**Identifying a crystal with a given substitution energy among sulfur-doped crystals that contain phosphorus**

Which of 10 sulfur-doped crystals that contain phosphorus has a substitution energy of -0.44 eV, within 0.05 eV? The substitution energy is calculated for one candidate at a time with PET-OMat-S+D3(BJ) in UPET 0.3.1. The table below lists the distance to the site's neighbours of the candidates, as obtained in earlier calculations.

```
candidate   crystal structure                     defect  mean distance to neighbours (Å)
BaCa2AsP                 P4mm  S-doped, cell of 30 atoms                           2.8101
In3SbP2                  P3m1  S-doped, cell of 24 atoms                           2.6498
TaNbP2                   Imm2  S-doped, cell of 36 atoms                           2.5179
SiPBr                    Ima2  S-doped, cell of 30 atoms                           2.1609
Ga3Sb2P                  P3m1  S-doped, cell of 36 atoms                           2.5649
Al6SbAsP4                  Cm  S-doped, cell of 36 atoms                           2.4391
Cd2Si2As3P                 C2  S-doped, cell of 32 atoms                           2.5052
AlIn5Sb2P4               P3m1  S-doped, cell of 36 atoms                           2.6045
In6SbAs2P3               P3m1  S-doped, cell of 36 atoms                           2.6642
In3SbAsP                   Pm  S-doped, cell of 24 atoms                           2.6700
```

Among sulfur-doped crystals that contain phosphorus, a larger distance to the site's neighbours has mostly gone together with a lower substitution energy in earlier results, and the choice of candidates is guided by this.

For S-doped In6SbAs2P3, the first candidate, the substitution energy comes out as -0.59 eV. With the result below the target, we continue with S-doped AlIn5Sb2P4, whose distance to the site's neighbours is smaller at 2.6045 Å. It gives -1.30 eV. The calculation for S-doped AlIn5Sb2P4 does not follow the rule of thumb, since the result moves away from the target. Other factors besides the distance to the site's neighbours matter, so we continue. With the result below the target, we continue with S-doped Al6SbAsP4, whose distance to the site's neighbours is smaller at 2.4391 Å. It gives -0.46 eV. The result for S-doped Al6SbAsP4, -0.46 eV, is within the tolerance, which completes the search after three runs.